This section searches 13 crystals of space group P2/c for one whose formation energy is -0.36 eV/atom, within 0.08 eV/atom. Each candidate is calculated in turn with HSE06 in the unnamed code. The table below collects the volume per atom of the candidates, as found in earlier calculations.

```
candidate  volume per atom (Å³)
TaInO4                   12.064
CuWO4                    10.985
NbBiO4                   13.153
MgWO4                    10.928
Ta2Pd5Ir5                14.797
CaCuAuSn2                23.096
TaGaO4                   10.593
TaNb2In                  19.455
MgWSe4                   23.613
ZnMoO4                   10.991
MnWO4                    11.607
NbInO4                   12.013
NbTlO4                   12.696
```

In earlier results for crystals of space group P2/c, a higher formation energy is mostly found together with a larger volume per atom. This helps in picking the next candidate.

The search starts with MgWO4, which gives a formation energy of -2.45 eV/atom. The result is too low. Turning to a larger volume per atom, the next candidate is CaCuAuSn2 (23.096 Å³), which gives -0.41 eV/atom. The crystal therefore meets the condition, and no further candidates need to be checked.